## Screening crystals of four elements for a target net spin moment per atom

In this exercise, we search 10 crystals of four elements for one with a net spin moment per atom of 0.32 μB, to within 0.04 μB. Each candidate is calculated separately with PBEsol in SIESTA 5.4.2. The table below lists the density of states near the Fermi level for each candidate, taken from earlier calculations.

```
candidate           DOS within 0.2 eV of the Fermi level (states/eV per atom)
ScCrInC (P-6m2)                                                           0.8
LaLuFe2O6 (R32)                                                           0.5
TiRuBi2O6 (P4/mmm)                                                        0.5
HfTiCrN3 (Imm2)                                                           0.3
CoPdPtRu (Pmmm)                                                           1.5
Fe2CoNi2Pt3 (Cmmm)                                                        0.6
Sr2HfCrO6 (P4/mmm)                                                        0.4
VMnAsP (P3m1)                                                             0.7
Fe4CoNiPt2 (Amm2)                                                         1.0
LaFe2SbO6 (R3)                                                            0.4
```

Among crystals of four elements, earlier results show the net spin moment per atom mostly rising with the density of states near the Fermi level: a higher density of states near the Fermi level usually means a larger net spin moment per atom. This guides the search. Starting with VMnAsP, we get a net spin moment per atom of 0.44 μB. Too high. Next is Fe2CoNi2Pt3, whose density of states near the Fermi level is lower, at 0.6 states/eV per atom. Its result is 1.28 μB. This goes against the rule of thumb: Fe2CoNi2Pt3 takes us further from the target. Clearly the density of states near the Fermi level is not the only factor, and the search goes on. We need a lower result, which points to a lower density of states near the Fermi level. HfTiCrN3, with 0.3 states/eV per atom, gives 0.34 μB. This lies within the tolerance of the target, so we have found our crystal.